Calculations with LDA in CP2K, one candidate at a time, should find which of 9 crystals that contain gallium has a minimum direct gap of 2.191 eV within 0.080 eV. The table below lists the mean nearest-neighbour distance of every candidate, taken from earlier calculations.

\begin{tabular}{lr}
\hline
candidate & mean nearest-neighbour distance (Å) \\
\hline
Ga4SbAs2P (Pmm2) & 2.412 \\
GaBS2 (P-6m2) & 2.058 \\
AlGaIn2As4 (P-4m2) & 2.492 \\
Al2GaN3 (P3m1) & 1.883 \\
AlGa2SbP2 (I-4m2) & 2.409 \\
VGaSi2O8 (I-4m2) & 1.663 \\
Ga3InP4 (R3m) & 2.357 \\
Al2GaAs3 (P3m1) & 2.436 \\
YScGa2N4 (Cm) & 2.089 \\
\hline
\end{tabular}

Earlier results for crystals that contain gallium guide the search. In these crystals, the minimum direct gap is mostly smaller when the mean nearest-neighbour distance is larger.

A first calculation for Al2GaN3 yields 3.228 eV. Since the value is too high, we choose YScGa2N4, with a larger mean nearest-neighbour distance of 2.089 Å. The calculation gives 1.440 eV. A linear estimate gives a mean nearest-neighbour distance of about 2.002 Å. GaBS2 comes nearest among the remaining candidates, with 2.058 Å, and its result is 2.237 eV. With this result, the search has found the crystal it needs.